Using optB88-vdW in VASP 6.6.1, we calculate the density of states near the Fermi level of one candidate after another from 10 crystals that contain iron until one comes within 0.040 states/eV per atom of 0.387 states/eV per atom. Before these calculations, the structures were relaxed with PBE. The table below gives the mean atomic mass of each candidate, which is known in advance.

| candidate | structure | mean atomic mass (u) |
|---|---|---|
| KTi2FeO6 | P4/mmm | 28.67 |
| FeNi | CsCl type | 57.27 |
| FeNi | P4mm | 57.27 |
| MnFe2Co | Imm2 | 56.39 |
| TiFeO3 | R-3 | 30.34 |
| Fe2NiAu | P2/m | 91.84 |
| FeNi6Pt | P4/mmm | 75.39 |
| FeCo2 | CdI2 type | 57.90 |
| LaYFe2O6 | P4/mmm | 43.55 |
| Fe2Co2N | P4/mmm | 48.71 |

Within crystals that contain iron, earlier calculations suggest that a higher mean atomic mass usually comes with a higher density of states near the Fermi level. That tendency guides which candidate is tried next.

We start with FeNi6Pt. Its density of states near the Fermi level is 1.288 states/eV per atom.

That is too high, so the next candidate is a crystal with a lower mean atomic mass: TiFeO3, whose mean atomic mass is 30.34 u. It gives 0.462 states/eV per atom.

As the result lies above the target, the next choice is KTi2FeO6, with a lower mean atomic mass of 28.67 u. It gives 0.199 states/eV per atom.

At this point the search stops. To fit, a crystal would need a mean atomic mass somewhere between 28.67 u and 30.34 u, as the rule behind the search and the values obtained so far suggest. None of the untried candidates has a mean atomic mass in that interval. The nearest value was 0.462 states/eV per atom, for TiFeO3.